# How to screen crystals that contain potassium for a target volume per atom

Using PBE in VASP 6.6.1, we will calculate the volume per atom of 13 crystals that contain potassium one by one until we find one at 12.557 Å³, allowing a deviation of 0.800 Å³. We already know the mean atomic mass of all candidates. It is listed below.

```
candidate                 mean atomic mass (u)
K2Fe2Co (Cmce)                           49.76
KBiO3 (R-3c)                             59.21
KNa2S3 (Amm2)                            30.21
K3NaSe2 (P-4m2)                          49.70
KCuMoN2 (P-4m2)                          45.32
KSbS2 (R-3m)                             56.24
KScTi2O6 (Amm2)                          27.58
K2SnBr6 (P2_1/c)                         75.15
KHf2BiS6 (P4/mmm)                        79.74
KTe2O6 (Fd-3m)                           43.37
KNi2S2 (I4/mmm)                          44.12
KCaF3 (cubic perovskite)                 27.23
CsKBr2 (P4/mmm)                          82.95
```

For crystals that contain potassium, earlier results show a common pattern: when the mean atomic mass is higher, the volume per atom is mostly larger as well. Let's use that to pick candidates.

The first candidate is K2SnBr6, and its volume per atom comes out as 36.303 Å³.

The value lies above the target. A crystal with a lower mean atomic mass is therefore next: KScTi2O6, whose mean atomic mass is 27.58 u. It gives 12.316 Å³.

This is the crystal we were looking for, so the search is finished.